Here we search among 14 crystals that contain selenium for a density of 4.62 g/cm³. A result within 0.10 g/cm³ counts as a match. We calculate the candidates one after another with PET-OMat-S in UPET.

The following table gives the mean atomic mass of each candidate. These values are known before the search begins.

| candidate | mean atomic mass (u) |
|---|---|
| VCu3SeS3 (R3m) | 52.09 |
| Mg3SeS2 (P31m) | 36.00 |
| HgPb4Se5 (I4/mmm) | 142.42 |
| Hg5TeSe3S (Imm2) | 139.95 |
| Pb2SeS (P4/nmm) | 131.36 |
| Ge2PbTe2Se (Cm) | 114.44 |
| Cd8SeS7 (P3m1) | 75.17 |
| Mg2Sn3SeS4 (Imm2) | 61.20 |
| PbSe2 (Fd-3m) | 121.71 |
| Li2CdSnSe4 (I-42m) | 70.11 |
| Cu3PSe2S2 (C2) | 55.46 |
| Cu3AsSe4 (I-42m) | 72.68 |
| HgSe (P3_221) | 139.78 |
| NiAgSe2S2 (P2/m) | 64.77 |

Let us use what is already known about crystals that contain selenium. For these crystals, earlier results show that a higher mean atomic mass mostly comes with a higher density, and this helps us decide which candidate to try. Our first choice is Ge2PbTe2Se, and the calculation gives 6.40 g/cm³. The result is above the target. Moving to a lower mean atomic mass leads to Cd8SeS7, whose mean atomic mass is 75.17 u. The calculation gives 4.69 g/cm³. Because this result is within the tolerance, this crystal is the one we were looking for.